In this part I wanted to find out which of 10 films that contain germanium has a work function of 4.832 eV, within 0.030 eV. I calculated the work function for one candidate at a time with PBEsol in the unnamed code. For each candidate, the mean nearest-neighbour distance is known from earlier calculations, as shown in the following table.

| candidate | crystal structure | film | mean nearest-neighbour distance (Å) |
|---|---|---|---|
| La3Sc2Pt10Si5Ge5(010) | – | 11 Å, Sc at the surface | 2.54 |
| V2Ru3Ge2(11-20) | R3m | 8.3 Å | 2.44 |
| Hf2CoCuGe2(11-20) | R3m | 6.2 Å | 2.44 |
| GeSn3C2(11-20) | P3m1 | 5.6 Å | 2.15 |
| Cu2GeS3(010) | Imm2 | 22.1 Å | 2.22 |
| NiPdGe2(100) | Pmn2_1 | 8.8 Å | 2.37 |
| GeSe2(110) | – | 7 Å, Se at the surface | 2.43 |
| HfTiSi3Ge(100) | C2 | 6.4 Å | 2.58 |
| Ti2PdSi2Ge(010) | – | 9 Å, Pd at the surface | 2.54 |
| ThMn2Ge2(100) | I4/mmm | 8.0 Å | 2.51 |

I chose the next candidate based on earlier results for films that contain germanium, where a larger mean nearest-neighbour distance usually comes with a smaller work function. The search started with V2Ru3Ge2(11-20), whose work function turned out to be 4.596 eV. Since the result was below the target, I moved to a smaller mean nearest-neighbour distance and tried NiPdGe2(100) (2.37 Å), which gave 4.689 eV. A linear estimate from the last two results pointed to a mean nearest-neighbour distance of about 2.26 Å. I picked Cu2GeS3(010), with 2.22 Å, as the closest remaining crystal and obtained 4.817 eV. So this is the crystal I was searching for, and I stopped at this point.